The question is at which pressure the density of YOs2ReSi2 (Cmmm) reaches 12.084 g/cm³, within 0.020 g/cm³. This is answered by calculations with optB86b-vdW in VASP. The available settings are limited to 0, 1.5, 3, 4.5 and 6 GPa.

At 3 GPa, a value of 12.164 g/cm³ is obtained. The value so far is too high. Since pressure raises the density, the next run uses 1.5 GPa, which gives 12.085 g/cm³. The result is close enough to the target of 12.084 g/cm³, and two runs were needed in total.